The task is to find, among 11 crystals that contain titanium, a crystal whose density of states near the Fermi level is 0.748 states/eV per atom, allowing a deviation of 0.030 states/eV per atom. We calculate the candidates one after another with rev-vdW-DF2 in CP2K. Before we begin, we collect the known values of mean atomic mass for all candidates in a table.

```
candidate   structure  mean atomic mass (u)
Zr2Ti2CN3        R-3m                  41.5
TiTaVB3          Imm2                  52.0
TiMoSi4          F222                  42.7
TiCu2AgW         I4mm                  93.3
TiRuP           P-62m                  60.0
TiAu           P4/nmm                 122.4
Ti4NbN5          R-3m                  35.4
TiTa        CsCl type                 114.4
Ti2PtSe2S4      P-3m1                  64.1
Ti2GeC       P6_3/mmc                  45.1
Ti2Mo3           C2/m                  76.7
```

To choose among the candidates, we can draw on earlier results for crystals that contain titanium. In these, crystals with a higher mean atomic mass mostly have a higher density of states near the Fermi level.

1. Our starting candidate is TiTa, whose density of states near the Fermi level is found to be 2.002 states/eV per atom.
2. The result lies above the target. We therefore turn to Zr2Ti2CN3, which has a lower mean atomic mass of 41.5 u, and obtain 0.343 states/eV per atom.
3. A linear estimate from the last two results suggests a mean atomic mass of roughly 59.3 u. Among those left, TiRuP is the nearest, at 60.0 u. Its result is 0.764 states/eV per atom.

With this result we have found the crystal we were looking for, and no further candidates need to be examined.